### Looking for the biaxial strain in the (0001) plane that gives Zr3TiN4 (R-3m) the wanted mean nearest-neighbour distance

At which biaxial strain in the (0001) plane does the mean nearest-neighbour distance of Zr3TiN4 (R-3m) come to 2.2385 Å, give or take 0.0010 Å? We answer this with PET-OMat-S runs in UPET 0.3.1. The available settings are limited to -3, -2, -1 and 0 %, and the answer must be sought among these.

Run 1 at -2 % gives 2.2292 Å.

The value so far is too low. Since stretching a crystal usually moves its atoms apart, the next run uses -1 %, which gives 2.2381 Å. This falls within the tolerance of the target, and the search ends after two runs.